Searching among crystals of space group R3 for a wanted formation energy

Which of 11 crystals of space group R3 has a formation energy of -2.2691 eV/atom, within 0.1000 eV/atom? To find out, the formation energy is calculated for one candidate at a time with MACE-MPA-0 in MACE 0.3.16.

Each candidate's mean nearest-neighbour distance is available from earlier calculations, and the table that follows sets these values side by side.

| candidate | mean nearest-neighbour distance (Å) |
|---|---|
| Al8AsP7 | 2.3449 |
| In8AsP7 | 2.5659 |
| Ag6SbPS6 | 2.3634 |
| Al2In2S3O3 | 2.1621 |
| Co3IrSi4 | 2.3375 |
| BaScAlB2O7 | 1.5889 |
| RbLiBi2O6 | 2.1862 |
| Mg2GeSnO6 | 1.9745 |
| TiZn2SiO6 | 1.8679 |
| Ga8AsP7 | 2.3641 |
| TiAlGa2O6 | 1.9297 |

Since earlier results for crystals of space group R3 show that a larger mean nearest-neighbour distance mostly goes with a higher formation energy, the mean nearest-neighbour distance of each candidate serves as a guide in choosing which one to try.

For the first candidate, RbLiBi2O6, the formation energy is found to be -1.2128 eV/atom.

Being above the target, the result points toward a smaller mean nearest-neighbour distance, so we calculate TiAlGa2O6 (1.9297 Å) and find -2.4988 eV/atom.

A straight line through the last two results puts the target at a mean nearest-neighbour distance of about 1.9755 Å. Of the candidates left, Mg2GeSnO6 comes nearest, at 1.9745 Å, and it gives -2.2092 eV/atom.

For Mg2GeSnO6 we obtain -2.2092 eV/atom, close enough to -2.2691 eV/atom, so the search is complete after three runs.